Tuning the volume per atom of Ga3AsP2 (Imm2) by strain along [001] under uniaxial stress

At which strain along [001] under uniaxial stress does the volume per atom of Ga3AsP2 (Imm2) equal 21.55 Å³, within 0.02 Å³? The question is answered by PBE calculations in VASP 6.6.1. The setting can take only the values -2.4, -1.2, 0, +1.2 and +2.4 %, and no others are available for calculation.

The initial run is made at +2.4 % and gives 21.97 Å³. At this stage the result was too high. It is known that stretching a crystal usually gives it more volume. Accordingly, the search moved to +1.2 %, where the calculated value was 21.86 Å³. A linear estimate from the last two runs places the target near −2.2 %. The closest available setting is −2.4 %, which gives 21.55 Å³. This satisfies the tolerance. In total the search comprised three runs.